Goal for FeAsO3 (R3m): find the shear strain between [1-100] and [0001] at which its effective hole mass reaches 1.401 mₑ, within 0.008 mₑ. We calculate this with PBE in GPAW 26.7.0. The available settings are limited to 0, +2.25, +4.5 and +6.75 %, and the answer must be sought among these.

Run 1 at +6.75 % gives 1.306 mₑ. Since the first run already used an extreme setting and its value was too low, the search can only move one way. +4.5 % is next and gives 1.345 mₑ. The linear estimate says about +1.3 %. We ran the nearest available setting, +2.25 %, and got 1.400 mₑ. This falls within the tolerance of the target, and the search ends after three runs.